## Locating a crystal of a given formation energy among crystals that contain hydrogen

Among 12 crystals that contain hydrogen, we look for a formation energy of -1.04 eV/atom, within 0.07 eV/atom, and run LDA in VASP on one candidate at a time.

Earlier calculations give the mean nearest-neighbour distance of each candidate, as the table lists.

| candidate | mean nearest-neighbour distance (Å) |
|---|---|
| LaH3O3 (P6_3/m) | 1.1970 |
| YH3O3 (P6_3/m) | 1.1798 |
| HfPbH6 (C2/m) | 2.0280 |
| CsPbHBr2 (P4/mmm) | 2.7994 |
| ScHF2 (P4/mmm) | 1.9554 |
| ThPd2H2 (P6/mmm) | 1.9544 |
| SrAlGeH (P3m1) | 2.1098 |
| InHO2 (Pa-3) | 1.4496 |
| Sr2HN (R-3m) | 2.5969 |
| Ba2HN (R-3m) | 2.7601 |
| AlAgH2CO5 (Imma) | 1.3378 |
| Li2TeH2O (Pm) | 1.5690 |

The choice follows a trend in earlier results for crystals that contain hydrogen: a larger mean nearest-neighbour distance usually comes with a higher formation energy. Our first calculation, on InHO2, returns -1.73 eV/atom. The result falls short of the target. We therefore pick ThPd2H2, whose mean nearest-neighbour distance is larger at 1.9544 Å, and obtain -0.64 eV/atom. The result exceeds the target. We therefore pick Li2TeH2O, whose mean nearest-neighbour distance is smaller at 1.5690 Å, and obtain -1.07 eV/atom. This crystal meets -1.04 eV/atom, and the search concludes.